### A target mean nearest-neighbour distance among crystals of space group R-3c

Our target is a mean nearest-neighbour distance of 1.4959 Å, within 0.0100 Å, among 9 crystals of space group R-3c. The mean nearest-neighbour distance is calculated one crystal at a time with r2SCAN+D3(BJ)-ATM in the unnamed code. The table below gives the mean atomic mass of each candidate, which is known beforehand.

```
candidate  mean atomic mass (u)
LaAlO3                    42.78
TaAgO3                    67.36
Al2O3                     20.39
TeO3                      43.90
YAlO3                     32.78
CaCO3                     20.02
SeO3                      31.74
Y2O3                      45.16
Ga2O3                     37.49
```

The choice is guided by earlier results for crystals of space group R-3c, in which those with a higher mean atomic mass mostly have a larger mean nearest-neighbour distance.

1. Starting with YAlO3, we get 1.9551 Å.
2. That is too high, so next we take a crystal with a lower mean atomic mass: CaCO3, whose mean atomic mass is 20.02 u. It gives 1.4987 Å.

So this is the crystal we wanted, and the search ends here.